Which of 15 crystals that contain cadmium has a shear modulus of 5.61 GPa within 1.00 GPa? To answer this, candidates were calculated one after another using PW91 as implemented in SIESTA 5.4.2.

Each candidate's mean nearest-neighbour distance is already known from earlier calculations, and the values are tabulated as follows.

```
candidate,structure,mean nearest-neighbour distance (Å)
CdHgS2,P3m1,2.56
CdO,zinc blende,2.23
CdSe,zinc blende,2.67
Mg2CdSb2,P-3m1,2.94
Cd2SeS,P4/mmm,2.82
ZnCd2Se3,I-4m2,2.60
CdTe,zinc blende,2.87
CdSe,wurtzite,2.67
ZnCd2Te3,I-4m2,2.79
Cd3TeSeS,P3m1,2.66
Mg2ZnCdO4,P4mm,2.12
MgCdAsCl,P-6m2,2.68
MgCdTe2,P3m1,2.85
HgCdTe2,P3m1,2.85
Cd4PTe2Br,Pmm2,2.66
```

Earlier results for crystals that contain cadmium show that those with a larger mean nearest-neighbour distance mostly have a lower shear modulus, and this trend was used to guide the choice of candidates.

1. For Cd4PTe2Br, taken first, the result is 9.39 GPa.
2. This is too high, so a crystal with a larger mean nearest-neighbour distance was chosen next: MgCdAsCl, with a mean nearest-neighbour distance of 2.68 Å. It gives 15.79 GPa.
3. The result for MgCdAsCl moved away from the target, contrary to the rule of thumb, so the mean nearest-neighbour distance is evidently not the only factor. Being above the target, this result points to a larger mean nearest-neighbour distance. Cd2SeS, with 2.82 Å, was therefore calculated next and gives 33.73 GPa.
4. The calculation for Cd2SeS runs counter to the rule of thumb, indicating that factors other than the mean nearest-neighbour distance also play a role. Since the result is too high, a candidate with a larger mean nearest-neighbour distance was selected, namely Mg2CdSb2 (2.94 Å), which gives 5.64 GPa.

This is the crystal sought, identified after four runs.